Selecting from silicon-doped crystals by substitution energy

The target is a substitution energy of 1.08 eV, with a tolerance of 0.08 eV, among 10 silicon-doped crystals. Each candidate is calculated in turn with SevenNet-0+D3(BJ) in SevenNet.

Listed below is the distance to the site's neighbours of the candidates, as found in earlier calculations.

\begin{tabular}{lrrr}
\hline
candidate & crystal structure & defect & mean distance to neighbours (Å) \\
\hline
Ga5InP6 & Pmm2 & Si-doped, cell of 24 atoms & 2.28 \\
Ga3InSe4 & P3m1 & Si-doped, cell of 32 atoms & 2.41 \\
Ga6AsP5 & R3 & Si-doped, cell of 24 atoms & 2.28 \\
Li3PS4 & Fmm2 & Si-doped, −0.75\% biaxial strain in the (110) plane, cell of 32 atoms & 2.13 \\
Al2CdS4 & I-4 & Si-doped, cell of 35 atoms & 2.15 \\
Sc4AlN5 & R-3m & Si-doped, cell of 40 atoms & 2.43 \\
AlIn2AsP2 & P3m1 & Si-doped, cell of 24 atoms & 2.55 \\
RbZn4As3 & P4/mmm & Si-doped, cell of 32 atoms & 2.54 \\
Na7Al3O8 & P-1 & Si-doped, cell of 36 atoms & 1.66 \\
Sc2GaN3 & P-3m1 & Si-doped, cell of 24 atoms & 2.02 \\
\hline
\end{tabular}

Among silicon-doped crystals, a larger distance to the site's neighbours has mostly gone with a higher substitution energy in earlier results, and the search uses this as a guide.

1. The search begins with Si-doped Li3PS4, which gives -0.79 eV.
2. Since the value is below the target, a candidate with a larger distance to the site's neighbours is chosen: Si-doped Ga3InSe4, at 2.41 Å. Its result is 0.41 eV.
3. With the result too low, Si-doped RbZn4As3 follows, having a larger distance to the site's neighbours of 2.54 Å. It gives 0.53 eV.
4. That is too low, so a crystal with a larger distance to the site's neighbours comes next: Si-doped AlIn2AsP2, with 2.55 Å. It gives 1.06 eV.

With this result, the search has found its crystal.